Data on HgTe (P6_3/mmc): density versus pressure

Calculations with PBEsol in the unnamed code were used to determine at which pressure the density of HgTe (P6_3/mmc) comes to 8.512 g/cm³, within 0.020 g/cm³. Runs are available at 0, 0.5, 1 and 2 GPa and at no other settings, which means the setting in question can only be one of these.

The search begins at 0 GPa, where the result is 8.106 g/cm³. It is known that pressure raises the density. With the current value too low, this pointed the search toward 1 GPa, and the run there gave 8.337 g/cm³.

A straight line through the last two runs reaches the target at about 1.76 GPa, so the nearest available setting, 2 GPa, is taken next and gives 8.523 g/cm³. This satisfies the tolerance, and the search is complete.